Aim: find the pressure at which Ba2SrO3 (Cmcm) has a lattice parameter c of 6.2701 Å, within 0.0050 Å. The runs use LDA in SIESTA. For reference, the available settings are 0, 1.5, 3, 4.5 and 6 GPa, and no others.

First run at 0 GPa: 6.3422 Å. Because pressure usually shortens the lattice parameters, and the current value is too high, 3 GPa is the setting to try next. It gives 6.2846 Å.

That step helped but fell short, and the next run goes on to 4.5 GPa. Result: 6.2583 Å. Search ends without a match. The target of 6.2701 Å falls between the results for 3 GPa and 4.5 GPa, adjacent settings, and both miss by more than the tolerance. Best available: 4.5 GPa, giving 6.2583 Å. Linear interpolation puts the target at roughly 3.8 GPa.

For the record, every run described above, oldest first:

| pressure (GPa) | c (Å) |
|---|---|
| 0 | 6.3422 |
| 3 | 6.2846 |
| 4.5 | 6.2583 |